## Selection of a crystal with a given band gap from crystals of space group R3m that contain sulfur

Sought is a crystal among 13 crystals of space group R3m that contain sulfur whose band gap is 1.5 eV (within 0.1 eV). Candidates are calculated one after the other with revTPSS, using VASP. The crystal structures had been relaxed with PBE before these calculations. Already available for all candidates is the mean atomic mass, as listed below.

```
candidate	mean atomic mass (u)
Zn3Cd2Se2S3	68
ZnCd3Se3S	84
ZnHg3Se3S	117
BaSrSO	68
ZnS	49
SnPbTeS	121
BaCaSO	56
ZnBe3Se3S	45
Mg3ZnSe3S	51
Mn2TeS	67
Zn2SeS	60
GaAuTeS	107
BaCdSO	74
```

Among crystals of space group R3m that contain sulfur, a higher mean atomic mass has mostly been found together with a smaller band gap in earlier results. The choice of the next candidate was guided by this.

ZnCd3Se3S is calculated first, and its band gap comes out as 0.9 eV. The value lies below the target, and a candidate with a lower mean atomic mass is taken: Zn3Cd2Se2S3 (68 u), which gives 0.8 eV. The result for Zn3Cd2Se2S3 moved away from the target, against the rule of thumb, so the mean atomic mass is not all that counts. The search is continued. With the result below the target, Mg3ZnSe3S is calculated next, as its mean atomic mass of 51 u is lower. This yields 2.4 eV. Fitting a straight line to the last two results gives a mean atomic mass of about 61 u. So Zn2SeS is next, at 60 u. Its result is 1.5 eV. Since the result lies within the tolerance of the target, the search among the crystals is ended here, after four runs.